Searching crystals of two elements for a target maximum zone-centre phonon frequency without LO shift

Candidates from a set of 11 crystals of two elements are calculated one at a time with MACE-MPA-0 in MACE 0.3.16, until one shows a maximum zone-centre phonon frequency without LO shift of 317.13 cm⁻¹ within 7.00 cm⁻¹. Earlier calculations provide the mean nearest-neighbour distance for every candidate, as the following table shows.

```
candidate  structure  mean nearest-neighbour distance (Å)
Ni5Si3          Cmmm                                2.357
Hg3P2       P4_2/nmc                                2.545
Al3Cu           C2/m                                2.676
ZrSn2           Cmcm                                2.980
W3Mo           Fm-3m                                2.746
Ga3Au           Amm2                                2.730
Pb6O           P-31c                                2.573
Ru2Ge3        I4/mmm                                2.615
Ge3Pb             Cm                                2.557
TiCu            Pmma                                2.667
Na3Sb       P6_3/mmc                                3.121
```

For crystals of two elements, earlier results link a larger mean nearest-neighbour distance to a lower maximum zone-centre phonon frequency without LO shift in most cases, which directs the search.

We start with Al3Cu, whose maximum zone-centre phonon frequency without LO shift comes out at 307.87 cm⁻¹.

To bring the value up, we select TiCu, whose mean nearest-neighbour distance of 2.667 Å is smaller, and obtain 232.64 cm⁻¹.

The result for TiCu moves away from the target, against the rule of thumb, so mean nearest-neighbour distance alone does not determine the outcome. We continue the search. Being below the target, this points to a crystal with a smaller mean nearest-neighbour distance, and Hg3P2, at 2.545 Å, yields 320.36 cm⁻¹.

With this result, the search finds the crystal that matches the target of 317.13 cm⁻¹.